Goal: find the share of S replaced by Se at which the lattice parameter c of Zn2Cd2HgS5 (Cm) reaches 9.94 Å, within 0.02 Å. We run PBEsol calculations in SIESTA 5.4.2. The only settings we can calculate are 0, 20, 60, 80 and 100 %.

We begin with 100 %, which yields 10.36 Å. Since the first run already uses an extreme setting and its value is too high, the search can only move one way. 80 % is next and gives 10.29 Å. The last step goes the right way but not far enough. We move on to 60 % and get 10.19 Å.

The value moves toward the target but does not reach it, so we go further to 0 %: 9.87 Å. We fit a straight line to the last two runs, which hits the target near 13 %. The run at 20 %, closest to that, gives 9.93 Å. The result falls within the tolerance, and the search ends.